Among 12 crystals of space group P4/mcc, a crystal with a formation energy of -0.526 eV/atom, within 0.100 eV/atom, is sought. Candidates are calculated one after the other with PBEsol in VASP. The table below lists the known mean atomic mass of each candidate.

| candidate | mean atomic mass (u) |
|---|---|
| Zr4AuP | 99 |
| ZrTiPb2O6 | 65 |
| Nb4NiSi | 76 |
| Ca2ZrTiO6 | 32 |
| Sr2TaAlO6 | 48 |
| Sr2MgWO6 | 48 |
| TaI4 | 138 |
| TaO4 | 49 |
| Sr2HfTiO6 | 50 |
| Mg2ZrTiO6 | 28 |
| Ti4NiP | 47 |
| Sr2HfSnO6 | 57 |

In choosing candidates, use is made of earlier results for crystals of space group P4/mcc, in which a higher formation energy was mostly found where the mean atomic mass was higher.

1. A first calculation was made for Ca2ZrTiO6, giving -3.286 eV/atom.
2. The value is too low. The search moves to a higher mean atomic mass. For Zr4AuP, with 99 u, the result is -0.769 eV/atom.
3. Since the result was too low, TaI4 was chosen next for its higher mean atomic mass of 138 u. A value of -0.579 eV/atom was obtained.

Since this crystal meets the target, it is taken as the result of the search, which required three runs.